## Finding the biaxial strain in the (001) plane that gives TiRh (P4/mmm) a chosen strain normal to the plane

At which biaxial strain in the (001) plane does the strain normal to the plane of TiRh (P4/mmm) reach -1.38 %, within 0.30 %? Calculations with PBEsol in SIESTA 5.4.2 answer this. Calculations are available only at -2, -1, +1 and +2 %.

The first result, at -2 %, is 2.41 %. The value so far is too high. Since a crystal that is stretched in a plane usually gets thinner across it, the next setting is +1 %, which gives -1.46 %. That is close enough to -1.38 %. The search needed two runs in all. Between the runs, exactly -1.38 % corresponds to about +0.94 %.